**Zr (hcp): setting the strain normal to the plane through the choice of biaxial strain in the (10-10) plane**

Which biaxial strain in the (10-10) plane brings the strain normal to the plane of Zr (hcp) to 3.104 %, within 0.300 %? Calculations with EAM in LAMMPS 22 Jul 2025 can answer this. The available settings are limited to -3, -1.5, +1.5 and +3 %, so the answer has to be taken from among these.

At +1.5 %, the calculation gives -1.698 %. Because a crystal that is stretched in a plane usually gets thinner across it, and the current value is too low, the appropriate next step is -3 %. The run there gives 3.048 %. This lies within the tolerance, so the search ends here.